### A search among crystals of space group P4/mmm that contain platinum for a chosen maximum zone-centre phonon frequency without LO shift

This section describes a search among 11 crystals of space group P4/mmm that contain platinum for a maximum zone-centre phonon frequency without LO shift of 287.7 cm⁻¹, allowing 3.0 cm⁻¹. Candidates are calculated one at a time with EAM in LAMMPS. For each candidate, the volume per atom is already known from earlier calculations, and we list it below.

| candidate | volume per atom (Å³) |
|---|---|
| FeCo2Pt | 11.87 |
| Fe2Ni9Pt | 11.16 |
| Co9PdPt2 | 12.00 |
| NiAg2Au4Pt | 16.08 |
| CoCu9Pt2 | 11.70 |
| NiCu6Pt | 11.63 |
| FeCo2Pt3 | 12.86 |
| Al6CuPt | 15.23 |
| Co6NiPt | 11.45 |
| Fe4Ni3Pt | 11.49 |
| Co2Ni9Pt | 11.10 |

The search is guided by a trend seen in earlier results for crystals of space group P4/mmm that contain platinum, namely that those with a larger volume per atom mostly have a lower maximum zone-centre phonon frequency without LO shift.

The search opens with NiAg2Au4Pt, which gives 176.8 cm⁻¹. Too low. Following the rule of thumb, we move to a smaller volume per atom and calculate Fe4Ni3Pt (11.49 Å³), which gives 294.6 cm⁻¹. If the value changed linearly with the volume per atom, the target would lie at about 11.76 Å³. Of the candidates still open, CoCu9Pt2 (11.70 Å³) is the closest, and it gives 285.2 cm⁻¹. Since the result falls within the tolerance, the search ends with this crystal.